Using the unnamed code with PBEsol, we looked for the isotropic strain at which Cr (Pm-3m) attains a shortest interatomic distance of 2.27 Å, accepting results within 0.01 Å. Runs are available at -1.72, 0, +0.85 and +4.85 % and at no other settings.

At 0 %, the starting point, the result is 2.31 Å. The value so far is too high. Since stretching the lattice lengthens the bonds, the next run moved to -1.72 %, which gave 2.27 Å. This is close enough to 2.27 Å to satisfy the tolerance, and the search stops at this point.